# Candidate search by volume per atom across crystals of space group Cm

Target: a volume per atom of 26.0 Å³, within 0.7 Å³, among 11 crystals of space group Cm. Each candidate is calculated in turn with PBE in CP2K 2026.2. Listed below is the mean atomic mass of each candidate, known in advance.

| candidate | mean atomic mass (u) |
|---|---|
| TaSi4Ge5 | 65.64 |
| HfSi2Ge4SnO16 | 37.49 |
| Si3Ge2PbC2 | 57.59 |
| Ga2In3Sb2P3 | 82.03 |
| Ga2SiGeO7 | 32.01 |
| Al2SiGeO7 | 24.24 |
| Al3Ga2As3P2 | 50.71 |
| Si2Ge3Pb | 80.21 |
| In2SiGeO7 | 40.21 |
| Ge2Sb2S5 | 61.01 |
| InGe2SbTe5 | 113.32 |

For crystals of space group Cm, earlier results link a higher mean atomic mass to a larger volume per atom in most cases. The choice of candidates follows that trend.

Run 1: Si3Ge2PbC2, with 18.9 Å³.

Since the result falls short, Ga2In3Sb2P3 is chosen for its higher mean atomic mass of 82.03 u. Result: 28.1 Å³.

On a linear estimate, the target corresponds to a mean atomic mass of about 76.45 u. Running Si2Ge3Pb, the closest remaining candidate at 80.21 u, gives 25.3 Å³.

That matches the target of 26.0 Å³, and the search ends after three runs.